## A screen of crystals of space group P4/mmm for a chosen density

We search 13 crystals of space group P4/mmm for a density of 7.6 g/cm³, within 0.3 g/cm³, and calculate the density for one candidate at a time with LDA in VASP. The table below lists the known mean atomic mass of each candidate.

<table>
<tr><th>candidate</th><th>mean atomic mass (u)</th></tr>
<tr><td>TiPd</td><td>77.14</td></tr>
<tr><td>CdPbS2</td><td>95.93</td></tr>
<tr><td>FeSi2</td><td>37.34</td></tr>
<tr><td>AsTe</td><td>101.26</td></tr>
<tr><td>BAs</td><td>42.87</td></tr>
<tr><td>B</td><td>10.81</td></tr>
<tr><td>Ti3Al5</td><td>34.81</td></tr>
<tr><td>Al3Cu</td><td>36.12</td></tr>
<tr><td>LiAlH4</td><td>6.33</td></tr>
<tr><td>BaSrI4</td><td>122.09</td></tr>
<tr><td>TiHg</td><td>124.23</td></tr>
<tr><td>InSb</td><td>118.29</td></tr>
<tr><td>Zr3Ag</td><td>95.39</td></tr>
</table>

Earlier results show a trend for crystals of space group P4/mmm. When their mean atomic mass is higher, their density is mostly higher as well, so I let this guide the choice.

1. For the first candidate, LiAlH4, we obtain 1.0 g/cm³.
2. With the result below the target, we turn to a higher mean atomic mass. The candidate AsTe has a mean atomic mass of 101.26 u and gives 7.6 g/cm³.

The result falls within the tolerance, so this is the crystal the search is after.